## Locating a chosen elastic constant C12 among crystals with the spinel structure

Among 10 crystals with the spinel structure, we look for one whose elastic constant C12 comes to 64.94 GPa, allowing 4.00 GPa. The elastic constant C12 is obtained with SevenNet-0 in SevenNet, candidate by candidate. The table that follows lists the mean nearest-neighbour distance of each candidate, taken from earlier calculations.

| candidate | mean nearest-neighbour distance (Å) |
|---|---|
| Sc2ZnO4 | 2.077 |
| Al2CdS4 | 2.460 |
| ZnGa2O4 | 2.009 |
| Cr2NiS4 | 2.239 |
| La2CdS4 | 2.724 |
| ZnIn2O4 | 2.101 |
| MgAl2S4 | 2.430 |
| Sc2CdO4 | 2.149 |
| ZnAl2O4 | 1.939 |
| LiMn2Se4 | 2.515 |

In the search that follows, one guide is the trend seen earlier for crystals with the spinel structure: where the mean nearest-neighbour distance is larger, the elastic constant C12 is mostly lower.

A first calculation, for Cr2NiS4, yields an elastic constant C12 of 70.72 GPa.

The result lies above the target. The next candidate therefore has a larger mean nearest-neighbour distance, namely MgAl2S4 at 2.430 Å, and gives 66.39 GPa.

With this result inside the tolerance, the search among the crystals stops here.